What biaxial strain in the (0001) plane puts the density of CsMgCl3 (P6_3/mmc) at 2.80 g/cm³? Within 0.01 g/cm³ is good enough. We try settings one by one with PBE in CP2K. We can't pick any setting we like. We can run at -0.5, 0, +0.5 and +1 %, and only there.

Start with 0 %. It comes out at 2.85 g/cm³.

The last value was too high. We know stretching a crystal usually lowers its density. That tells us the side to search. +1 % is next, and it gives 2.80 g/cm³.

That is within the tolerance. We stop here.